We look for the pressure at which PbSe (Cmcm) has a volume per atom of 28.66 Å³. A deviation of up to 0.10 Å³ is accepted. The calculations use rev-vdW-DF2 in VASP. The available settings are limited to 0, 1, 2, 3 and 4 GPa.

A first calculation at 1 GPa yields 27.94 Å³.
The current value is too low. From physics, pressure lowers the volume per atom. The search therefore moves to 0 GPa. This run gives 28.70 Å³.
That meets the target of 28.66 Å³. No further runs are needed.
By interpolation, the setting for exactly 28.66 Å³ is about 0.05 GPa.